I looked for a crystal among 12 crystals that contain oxygen with a minimum direct gap of 1.195 eV, within 0.100 eV, calculating the minimum direct gap for one candidate at a time with HSEsol in VASP 6.6.1. All calculations used structures that had previously been relaxed with PBEsol.

The mean atomic mass of each candidate is already known and is listed in the following table.

| candidate | structure | mean atomic mass (u) |
|---|---|---|
| ZrO2 | P4_2/nmc | 41.1 |
| Ba2YNbO6 | P4/mmm | 55.2 |
| TiO2 | Pbcn | 26.6 |
| Mg2SiGeO6 | Cc | 24.5 |
| SiGeO4 | F-43m | 27.5 |
| ZrSeO | P4/nmm | 62.1 |
| Sb2O3 | Pccn | 58.3 |
| BaSrZr2O6 | Pmm2 | 50.3 |
| SiO2 | fluorite | 20.0 |
| SiO2 | P6_222 | 20.0 |
| TiO2 | P3_121 | 26.6 |
| ScInO3 | R-3 | 41.6 |

Among crystals that contain oxygen, a higher mean atomic mass has mostly gone with a smaller minimum direct gap in earlier results, and I chose candidates accordingly.

1. The minimum direct gap of TiO2 (P3_121), the first candidate, is 5.102 eV.
2. To bring the result down, I turned to ZrSeO, which has a higher mean atomic mass of 62.1 u. Its result is 1.194 eV.

That is within the tolerance of the target, and I stopped the search at this crystal.